I want to find the biaxial strain in the (0001) plane at which the band gap of Na3Sb (P6_3/mmc) reaches 0.97 eV, within 0.01 eV, using r2SCAN calculations in VASP 6.6.1. Runs are possible at -2, -1, 0, +1 and +2 % and at no other setting.

At -1 % the result is 1.02 eV.

The value is above the target. To find out which way to move, I ran +1 %, which gives 0.97 eV. That matches 0.97 eV within tolerance. Done.